The aim is to find which of 11 crystals that contain tellurium has a density of 5.62 g/cm³, within 0.09 g/cm³. The density is calculated with SevenNet-l3i5 in SevenNet 0.13.0, one candidate at a time. Each candidate's mean atomic mass is already available, as listed below.

```
candidate     structure  mean atomic mass (u)
WTeO6              P4mm                 50.93
Cd5TeSe2S2         Imm2                 91.17
La2BeAs2Te        P-6m2                 94.05
Ge2TeS           P4/mmm                 76.23
Zn2Hg2Te3S         Pmm2                118.35
ZnHg4Te4Se          I-4                145.71
Cd4PbTe5           C2/m                129.48
Ge2TeSe              Cm                 87.96
HfTeO5             Pnma                 55.16
Zn3TeO6              R3                 41.97
CuTe        zinc blende                 95.57
```

Earlier results for crystals that contain tellurium show that those with a higher mean atomic mass mostly have a higher density, which guides the choice.

We start with Zn2Hg2Te3S, which gives 6.46 g/cm³.

To lower the result, Ge2TeSe is chosen for its lower mean atomic mass of 87.96 u. It gives 5.60 g/cm³.

This lies within tolerance, so this crystal is the one sought.